This search looked for the share of Al replaced by Sc that brought the extinction coefficient at 193 nm of AlAgO2 (R-3m) to 1.61, within 0.04, using r2SCAN (shifted to the HSE06 gap) calculations in VASP 6.6.1. Only 0, 33.3, 66.7 and 100 % were available as settings for the runs.

The search began at 33.3 %, which gave 1.52.

The value fell short of the target, and one run alone gave no direction. A run at 0 % followed and gave 1.73. The search closed with no setting inside the tolerance. The results for 0 % and 33.3 %, two neighbouring settings, lay on either side of 1.61. Of these, 33.3 % was closer, giving 1.52. A linear estimate put the target at roughly 19 %.